At which biaxial strain in the (0001) plane does the band gap of Sn3Se2S4 (P3m1) reach 0.72 eV, within 0.02 eV? Runs with PBE+D3(BJ) in CP2K answer this. The available settings are 0, +1.2, +2.4 and +3.6 %. No other setting can be run.

The search begins at 0 %, with a result of 0.76 eV. The opening run, at the extreme setting, gave a value above the target. That leaves settings on a single side, and +2.4 % came next, with a result of 0.60 eV.

Since the target falls between the results at 0 % and +2.4 %, the next run is at +1.2 %, between them. It gives 0.72 eV. This is within the tolerance. The search is complete after three runs.

For reference, the runs described so far are listed below in the order of their execution.

\begin{tabular}{lr}
\hline
strain (\%) & band gap (eV) \\
\hline
0 & 0.76 \\
2.4 & 0.60 \\
1.2 & 0.72 \\
\hline
\end{tabular}